### Screening films with (100) faces for a wanted value of the ionisation energy

The ionisation energy is to be calculated with HSE06@PBE in GPAW 26.7.0, one crystal at a time, until one of 8 films with (100) faces is found with a value of 9.84 eV, within 0.20 eV. Lattice and atomic positions were taken from an earlier relaxation carried out with PBEsol.

The following values of band gap come from earlier calculations on the candidates.

```json
[
  {"candidate": "ZnSiO3(100)", "crystal structure": "C2/m", "film": "17.6 Å", "band gap (eV)": 3.33},
  {"candidate": "AlGa4As5(100)", "crystal structure": "Imm2", "film": "8.1 Å", "band gap (eV)": 1.64},
  {"candidate": "AlInAg2Se4(100)", "crystal structure": "I-4", "film": "12.0 Å", "band gap (eV)": 1.29},
  {"candidate": "Si3Ge(100)", "crystal structure": "C2/m", "film": "19.0 Å, H-capped", "band gap (eV)": 1.35},
  {"candidate": "AlGaInAs3(100)", "crystal structure": "Imm2", "film": "8.2 Å", "band gap (eV)": 1.59},
  {"candidate": "Ag2GeS3(100)", "crystal structure": "Cmc2_1", "film": "17.5 Å", "band gap (eV)": 1.91},
  {"candidate": "MgF2(100)", "crystal structure": "rutile", "film": "6.9 Å", "band gap (eV)": 8.70},
  {"candidate": "Ca4SbPO(100)", "crystal structure": "I4mm", "film": "9.1 Å", "band gap (eV)": 0.71}
]
```

In earlier results for films with (100) faces, those with a larger band gap mostly also had a higher ionisation energy. This trend is used to decide which candidate to try next.

1. The first run is for AlGa4As5(100) and gives 5.41 eV.
2. Since the value is too low, the next crystal should have a larger band gap. The choice is ZnSiO3(100), at 3.33 eV, and it yields 7.74 eV.
3. The value is too low. We move to a larger band gap and take MgF2(100) (8.70 eV), which gives 11.31 eV.

The search ends here without a match. From the results so far and the rule that guided the search, the wanted crystal should have a band gap between 3.33 eV and 8.70 eV, but none of the untried candidates falls in that range. The closest result was that of MgF2(100), with 11.31 eV.